**Searching crystals of space group P4/mmm that contain tin for a target density of states near the Fermi level**

Our task is to find, among 11 crystals of space group P4/mmm that contain tin, a crystal with a density of states near the Fermi level of 1.911 states/eV per atom, within 0.020 states/eV per atom. Each candidate is calculated in turn with PBE, using FLEUR MaX-R8.1. As a guide, the following table gives the known mean atomic mass of each candidate.

\begin{tabular}{lr}
\hline
candidate & mean atomic mass (u) \\
\hline
InCu6Sn & 76.9 \\
Cu6PdSn & 75.8 \\
ZnSnPF & 58.5 \\
MnSn & 86.8 \\
CoNiSn2 & 88.8 \\
Sr2RuSnO6 & 49.1 \\
SrAl2SnO6 & 35.6 \\
PrLuSn6 & 128.5 \\
K2HgSnCl6 & 61.0 \\
Cu6AuSn & 87.1 \\
NbSn2SbO6 & 54.8 \\
\hline
\end{tabular}

Earlier results for crystals of space group P4/mmm that contain tin show that those with a higher mean atomic mass mostly have a higher density of states near the Fermi level, and this guides our choice among the candidates.

1. We start with MnSn, whose density of states near the Fermi level comes out as 0.748 states/eV per atom.
2. Since the value is too low, the search turns to a higher mean atomic mass, choosing PrLuSn6 (128.5 u). It gives 1.907 states/eV per atom.

With this result inside the tolerance, we have found the crystal we were looking for.